Using PBEsol in GPAW, we search for the thickness of a film with (001) faces at which the electron affinity of CaF2 (Pnma) comes to 1.58 eV, allowing a deviation of 0.02 eV. We can run the calculation only at 3.5, 7, 10.4 and 13.9 Å.

We begin at 7 Å and obtain 1.25 eV. We are below the target but cannot yet tell which way to move, so we calculate at 13.9 Å as well. This gives 1.11 eV.

Since the last change leads the wrong way, the next run goes to 3.5 Å on the other side. It yields 1.58 eV. This meets the target 1.58 eV within the tolerance and ends the search after three runs.

The following table lists every run described above, in the order in which it was made.

| thickness (Å) | electron affinity (eV) |
|---|---|
| 7 | 1.25 |
| 13.9 | 1.11 |
| 3.5 | 1.58 |